For Na2AlBC2 (P-6m2), the pressure is varied until the mean nearest-neighbour distance comes within 0.0020 Å of 2.1120 Å, with each setting calculated in VASP at the PBEsol level. Only the settings 0, 2, 4 and 6 GPa are available for runs.

The search is started at 0 GPa, where 2.1276 Å is found. So far the result is too high. It is known that pressure usually brings the atoms closer together. The search is therefore moved to 4 GPa, and 2.0994 Å is obtained. From a linear estimate based on the last two results, the target is expected near 2.2 GPa. The closest setting that can be used is 2 GPa, where 2.1130 Å is obtained. This is within the tolerance around the target of 2.1120 Å, and the search is ended after three runs.